Crystals of the Cu3Au type with a target density: a computational search

To identify which of 9 crystals of the Cu3Au type has a density of 2.2 g/cm³ within 0.2 g/cm³, we compute the density of individual candidates sequentially with LDA in VASP.

The table below lists the previously known mean atomic mass of each candidate.

| candidate | mean atomic mass (u) |
|---|---|
| ScGa3 | 63.53 |
| Zr3Cu | 84.30 |
| RbAg3 | 102.27 |
| ZrH3 | 23.56 |
| ScIn3 | 97.35 |
| Na3Lu | 60.98 |
| K3Na | 35.07 |
| ZnPd3 | 96.16 |
| ScAl3 | 31.48 |

The choice of the next candidate is informed by earlier results for crystals of the Cu3Au type, in which the density tends to be higher where the mean atomic mass is higher.

Calculation of the density of ScIn3, the first candidate, gives 7.6 g/cm³. With the result too high, Na3Lu is selected for its lower mean atomic mass (60.98 u). Its calculated value is 3.3 g/cm³. The result being too high, the search proceeds to K3Na, whose mean atomic mass of 35.07 u is lower. It returns 1.0 g/cm³. The search thus closes without a result. Within the framework of the guiding rule, the results indicate that the wanted crystal should have a mean atomic mass from 35.07 u to 60.98 u, a range that contains none of the untried candidates. The closest result, obtained for Na3Lu, was 3.3 g/cm³.